We seek the biaxial strain in the (0001) plane at which the mean nearest-neighbour distance of CoCuAgPd (P3m1) reaches 2.5652 Å within 0.0010 Å, using calculations with SevenNet-l3i5 in SevenNet 0.13.0. Runs exist for 0, +0.8, +1.6 and +2.4 % and for no other setting.

Starting at +1.6 %, the result is 2.5570 Å. The value so far is too low. Since stretching a crystal usually moves its atoms apart, the next setting is +2.4 %, which gives 2.5654 Å. The target of 2.5652 Å is thus met within tolerance, after two runs.